For MnNi3 (Cu3Au type), the volume per atom is to be brought to 11.324 Å³ within 0.010 Å³ by choosing the biaxial strain in the (111) plane. Runs use PET-OMat-S in UPET. Calculations are limited to -0.5, 0, +0.5 and +1 %.

A first run is made at 0 %. It gives 11.246 Å³.

The value so far is too low. Since stretching a crystal usually gives it more volume, the next setting is +1 %, on the side this points to. It gives 11.416 Å³.

A straight line through the last two runs reaches the target at about +0.46 %. The nearest available setting, +0.5 %, gives 11.330 Å³.

The run at +0.5 % gives 11.330 Å³, which meets the target of 11.324 Å³.